I want to find the pressure at which GaN (wurtzite) has an electronic permittivity of 5.87, within 0.01. For this I use PBE in VASP. The runs I have available cover 0, 3, 6 and 9 GPa and nothing in between.

My first calculation is at 0 GPa. It gives 5.98.

My first run used a setting at one end of the range, and the value came out too high. That leaves settings on one side only, so I try 3 GPa next, which gives 5.87.

The result lies within the tolerance of the target, so I am done after two runs.